**Finding a target ionisation energy among sheets that contain bismuth**

The task is to find, among 9 sheets that contain bismuth, one with an ionisation energy of 5.4 eV, within 0.1 eV. Candidates are calculated one by one with LDA in CP2K.

We start from known values. Earlier calculations give the following band gap for the candidates:

```
candidate                             form  band gap (eV)
Bi3SbTeSe5                    single layer            0.7
BiAs3Te4Se2                   single layer            0.7
BiSbBr6                       single layer            2.6
BiSb3Te4Se2                   single layer            0.7
Bi4Se5S                       single layer            0.8
Bi2TeSe2                          2 layers            0.6
Bi2Te3       parallel, Te over a deeper Te            0.5
BiSbCl6                       single layer            2.7
BiSbI6                        single layer            2.2
```

The choice rests on earlier results for sheets that contain bismuth. In these, the band gap and the ionisation energy mostly rise together. First candidate: BiSbCl6, giving 7.4 eV. The last result is too high. So a crystal with a smaller band gap is next: Bi2Te3, with 0.5 eV. It gives 5.2 eV. The result is below the target. So the next pick is Bi3SbTeSe5, with a larger band gap of 0.7 eV. It gives 5.8 eV. Linear estimate from the last two results: a band gap of about 0.6 eV. The nearest remaining candidate is Bi2TeSe2 (0.6 eV). Result: 5.6 eV. Summary of the search. Expected range of the band gap: 0.5 eV to 0.6 eV. Untried candidates in that range: none. Closest result: Bi2TeSe2, with 5.6 eV. The search ends without finding the wanted crystal.